Here the question is which of 12 crystals that contain nitrogen reaches a bulk modulus of 198.39 GPa, within 8.00 GPa. We answer it by calculating one candidate after another with PET-OMAD-S in UPET. Previous calculations fix the formation energy of every candidate. The table below gathers these results.

```
candidate          formation energy (eV/atom)
HfGe5N8 (Pm)                           −0.378
Zr3Ti4N7 (C2/m)                        −1.914
Zr2Ta2CN (P3m1)                        −0.916
Ta2NbCN2 (Amm2)                        −0.986
NbVCN (P3m1)                           −0.793
TiMoN2 (R-3m)                          −1.132
SnN3 (R-3m)                             0.700
YSc5N6 (P-3m1)                         −2.037
Sc2AlN3 (Cmc2_1)                       −1.725
NaCa6LiN2 (P-6m2)                      −0.500
Y3Sc2AlN6 (P3m1)                       −1.752
Ga3In2Sb3N8 (Pm)                        0.092
```

The search draws on a trend among crystals that contain nitrogen: in earlier results, those with a higher formation energy mostly show a lower bulk modulus.

1. The first candidate is SnN3, and its bulk modulus is 98.73 GPa.
2. The value lies below the target, and NaCa6LiN2, with a lower formation energy of −0.500 eV/atom, comes next. The calculation yields 22.45 GPa.
3. The result for NaCa6LiN2 runs against the rule of thumb and moves away from the target. Since the formation energy is not the whole story, the search carries on. Since the value is too low, the search moves to YSc5N6, whose formation energy is lower at −2.037 eV/atom. Its result is 194.82 GPa.

This matches the target of 198.39 GPa, and the search stops after three runs.